Target: a density of states near the Fermi level of 0.453 states/eV per atom for CrSbS3 (single layer), within 0.003 states/eV per atom. I vary the biaxial strain in its plane and calculate with LDA, using Quantum ESPRESSO 7.5. Before computing the values, I relaxed the structures with PBEsol. I can only run the calculation at -2.4, -1.2, 0, +1.2 and +2.4 %.

Starting point −1.2 %. Result: 0.459 states/eV per atom.

The value is too high, and one run gives no direction. Second run at 0 %: 0.488 states/eV per atom.

Wrong direction. I go to the other side, −2.4 %. It gives 0.451 states/eV per atom.

This result is within the tolerance, so no further runs are needed.

An interpolation between runs puts 0.453 states/eV per atom at about −2.10 %.

Below are all runs, in the order in which I ran them.

| strain (%) | DOS within 0.2 eV of the Fermi level (states/eV per atom) |
|---|---|
| −1.2 | 0.459 |
| 0 | 0.488 |
| −2.4 | 0.451 |